Which of the 9 crystals of space group P6/mmm has an elastic constant C33 of 203.2 GPa, within 10.0 GPa? We calculate the elastic constant C33 of one candidate after another with r2SCAN in the unnamed plane-wave code. From earlier calculations, the formation energy of each candidate is already known, and the values are listed below.

| candidate | formation energy (eV/atom) |
|---|---|
| LiMgC12 | 0.01 |
| NbB2 | -0.76 |
| HfNbB4 | -0.91 |
| ThLaAg4 | -0.21 |
| CaCu5 | -0.11 |
| ZrNbB4 | -0.92 |
| LiPt5 | -0.13 |
| TiNbB4 | -0.95 |
| VB2 | -0.78 |

Among crystals of space group P6/mmm, a higher formation energy has mostly gone together with a lower elastic constant C33 in earlier results. This trend, which we apply only within crystals of space group P6/mmm, guides our choice. For the first candidate, VB2, the calculation gives 512.3 GPa. The value is too high. A higher formation energy should help, so we take CaCu5, whose formation energy is -0.11 eV/atom, and obtain 197.5 GPa. We have therefore found the crystal in question and can stop here.